Which of 11 crystals that contain arsenic has a mean nearest-neighbour distance of 2.4744 Å, within 0.0200 Å? Candidates are calculated one at a time with GFN1-xTB using tblite 0.8.0. The mean atomic masses of all candidates are known in advance. They are shown below.

| candidate | mean atomic mass (u) |
|---|---|
| Al5As2P3 (Cm) | 37.8 |
| Ga2InAs2P (P3m1) | 72.5 |
| Al6As4PN (Pmm2) | 42.2 |
| Ga4As3P (P3m1) | 66.8 |
| In3As2P (Pmm2) | 87.5 |
| Al5Ga3B2As10 (R3m) | 55.7 |
| In3As2P (C222) | 87.5 |
| Al3AsP2 (C222_1) | 36.3 |
| B7As2N5 (I-4m2) | 21.1 |
| Al4As2PN (I-4) | 37.8 |
| Ga2InAsP2 (Cc) | 65.2 |

Candidates are chosen with one trend in mind. In earlier results for crystals that contain arsenic, those with a higher mean atomic mass mostly show a larger mean nearest-neighbour distance. For Ga2InAsP2, the first candidate, the mean nearest-neighbour distance is 2.4449 Å. The value falls short of the target. The search moves to a higher mean atomic mass. Ga4As3P has 66.8 u and gives 2.4751 Å. The result is within the tolerance of the target. This crystal is the answer, found after two runs.